**How the share of Cd replaced by Hg is chosen to give Cd5Te4Se (I-4) a wanted formation energy**

At which share of Cd replaced by Hg does the formation energy of Cd5Te4Se (I-4) come to -0.2802 eV/atom, within 0.0200 eV/atom? This is found out here by a series of calculations with r2SCAN, carried out in VASP. It should be kept in mind that runs are possible at 0, 20, 60, 80 and 100 % and at no other settings.

The first run is made at 0 %, and a value of -0.5972 eV/atom is obtained. The first run was made at an end of the range, and the value obtained was too low. Only the settings on one side therefore remain, so 20 % is tried next. It gives -0.5140 eV/atom. If a straight line is drawn through the last two results, the target is reached at about 76 %. The run is made at the nearest available setting, 80 %, and gives -0.2786 eV/atom. The result is close enough to the target, -0.2802 eV/atom, and no further runs are needed. In total, three runs were made.